We seek the strain along [001] under uniaxial stress at which PdPtSiGe (Pm) has a volume per atom of 15.991 Å³ (tolerance 0.009 Å³). The volume per atom is calculated with PBE, using VASP 6.6.1. We may carry out runs at -3.6, -2.4, -1.2 and 0 % and at no intermediate or additional settings.

At -1.2 % the result is 15.931 Å³.

The value so far is too low. Since stretching a crystal usually gives it more volume, the next setting to try is 0 %, which gives 15.994 Å³. This falls within the tolerance, which ends the search.